Searching over the pressure for a wanted bulk modulus of SrO (rock salt)

Our goal is a bulk modulus of 123 GPa for SrO (rock salt), within 3 GPa, and the setting we can change is the pressure. We find it by running PBEsol calculations in Quantum ESPRESSO. Before we look for an answer, keep in mind that calculations can only be run at a fixed set of settings, namely 0, 3, 6, 9 and 12 GPa.

Our first calculation is at 0 GPa, and the result is 94 GPa.

A value that is too low at an extreme setting narrows the search a good deal: only the settings on one side are left. Following this, we move on to 6 GPa. The calculation gives 121 GPa. This is close enough to the target of 123 GPa, so the search ends after two runs.